**The band gap of Al2GaInN4 (P3m1) as a function of biaxial strain in the (0001) plane: locating the target**

This part of the work searches over biaxial strain in the (0001) plane for Al2GaInN4 (P3m1) until its band gap matches 2.296 eV to within 0.005 eV, using HSEsol calculations in VASP 6.6.1. Before these calculations, we relaxed all structures with PBE. Runs are only possible at -2, -1, 0, +1 and +2 %.

Starting from 0 %, we get 2.269 eV. That is too low, and one run doesn't tell us which way to go, so we tried -2 % next. It gives 2.165 eV.

The last step took us further from the target, so we tried +1 % on the opposite side. The result is 2.297 eV. That is within the tolerance, so the search ends here after three runs. If we interpolate between the runs, a value of exactly 2.296 eV corresponds to about +0.96 %.

For reference, the full set of runs follows in the order they were carried out.

```
strain (%),band gap (eV)
0,2.269
-2,2.165
1,2.297
```